**Volume per atom of Al2Ru (Fddd) as a function of biaxial strain in the (100) plane**

The question addressed here is at which biaxial strain in the (100) plane the volume per atom of Al2Ru (Fddd) comes to 13.499 Å³, allowing a deviation of 0.020 Å³. Calculations with HSEsol, run in VASP 6.6.1, are used to answer it. Runs can be carried out at -1, -0.5, 0, +0.5 and +1 % and at no other settings.

At 0 %, the starting point, the calculation yields 13.405 Å³. The value so far was too low, and since stretching a crystal usually gives it more volume, the search moved to +0.5 %, which gave 13.506 Å³.

This is within the tolerance of the target, so the search ended here after two runs. If the runs are interpolated, exactly 13.499 Å³ is expected at about +0.465 %.